## A target transverse speed of sound among crystals of space group I4/mmm

The target is a transverse speed of sound of 3.872 km/s, with a tolerance of 0.100 km/s. There are 14 crystals of space group I4/mmm to choose from. Each transverse speed of sound comes from a PBEsol calculation in Quantum ESPRESSO 7.5.

Each candidate has a known mean nearest-neighbour distance from previous calculations. The table shows these values.

| candidate | mean nearest-neighbour distance (Å) |
|---|---|
| Ni2Si | 2.277 |
| Sc2AlN3 | 2.093 |
| YRu2Si2 | 2.514 |
| Sc3In2N5 | 2.234 |
| ZrNi2Si2 | 2.373 |
| Sc3GaN4 | 2.195 |
| HfNi2Si2 | 2.365 |
| TlNi2S2 | 2.426 |
| Hf2Au | 2.937 |
| Ca2PbN2 | 2.264 |
| Sc2InN3 | 2.213 |
| ZrFe2Si2 | 2.357 |
| Y2GaN3 | 2.183 |
| Sc2GaN3 | 2.152 |

Among crystals of space group I4/mmm, a larger mean nearest-neighbour distance usually goes with a lower transverse speed of sound. The search uses this to pick the next candidate.

Candidate one is Sc2GaN3. Its calculated transverse speed of sound is 5.275 km/s. The value is too high. The next crystal, ZrNi2Si2, has a larger mean nearest-neighbour distance of 2.373 Å. The result is 3.673 km/s. A straight line through the last two results puts the target at a mean nearest-neighbour distance of about 2.346 Å. Of the crystals left, ZrFe2Si2 comes nearest, with 2.357 Å. It gives 3.847 km/s. This crystal is the one that was searched for.